For Y2Sc4AlN7 (Imm2), the density should reach 4.813 g/cm³, give or take 0.004 g/cm³. The setting varied is the strain along [100] under uniaxial stress, and each run uses PET-OMAD-S in UPET. Runs are available only at the following settings: 0, +1, +2 and +3 %.

At 0 %, the starting point, the result is 4.871 g/cm³. Going to +2 % is the natural next step, because the value is too high and stretching a crystal usually lowers its density. The run at +2 % gives 4.812 g/cm³. The result lies within the tolerance, and the search is finished.